# Which share of As replaced by Sb brings the volume per atom of BAs (zinc blende) to a set value?

You vary the share of As replaced by Sb for BAs (zinc blende) until its volume per atom comes to 13.969 Å³ within 0.200 Å³. The calculations run in Quantum ESPRESSO with PBE. Only the settings 0, 25, 50, 75 and 100 % are available for runs.

A first calculation at 50 % gives 16.119 Å³. This lies too high. To learn which way the value moves, a second run at 75 % follows, giving 17.211 Å³. Drawing a straight line through the last two results puts the target near 1 %. The run at 0 %, the nearest setting, gives 13.993 Å³. That meets the target within the tolerance. The search ends here, after three runs.